One of 8 crystals that contain strontium is wanted with an elastic constant C11 of 77 GPa, within 5 GPa. Candidates are calculated one at a time with PBEsol, using VASP 6.6.1.

What earlier calculations tell us about the formation energy of the candidates is summarised in this table.

```
candidate            formation energy (eV/atom)
SrLa (WC type)                           0.1679
Sr2HfPbO6 (Fm-3m)                       -2.5958
SrPH (R3m)                              -0.7785
SrMg2Sb2 (P-3m1)                        -0.7575
SrCrO4 (I4_1/amd)                       -2.4655
SrPt2 (cubic Laves)                     -0.8331
Sr3SbN (Pm-3m)                          -0.9971
Sr6SnO8 (Fm-3m)                         -2.6599
```

For crystals that contain strontium, previous calculations show that those with a higher formation energy usually have a lower elastic constant C11, and the search makes use of this trend. First in line is Sr3SbN, with a calculated elastic constant C11 of 111 GPa. The value lies above the target. A higher formation energy is needed, and SrMg2Sb2, with -0.7575 eV/atom, gives 80 GPa. The result sits close enough to the target to settle the matter, and the search ends with this crystal after two runs.